At which pressure does HfTi2CN2 (Immm) reach a lattice parameter b of 4.345 Å, within 0.004 Å? I worked this out with PET-OMAD-S calculations in UPET 0.3.1. For the setting itself, the options are limited to 0, 4, 8, 12 and 16 GPa.

At 0 GPa, the first result was 4.389 Å.

With the current value too high, and given that pressure usually shortens the lattice parameters, the sensible next step was 8 GPa. It produced 4.344 Å. That was close enough, so the search ended after two runs.